# Volume per atom of AlGaPN (P3m1) as a function of biaxial strain in the (10-10) plane

Search log for AlGaPN (P3m1): which biaxial strain in the (10-10) plane gives a volume per atom of 14.936 Å³, with a tolerance of 0.030 Å³? Each point is a PET-OMAD-S calculation in UPET. We can run at -3, -2, -1 and 0 %, with nothing in between.

First run at −2 %: 15.086 Å³.
With the value too high and the fact that stretching a crystal usually gives it more volume, −3 % is the next setting to run. It yields 14.931 Å³.
That is within tolerance, so the search stops here.
Between the runs, interpolation places the exact target of 14.936 Å³ at about −2.97 %.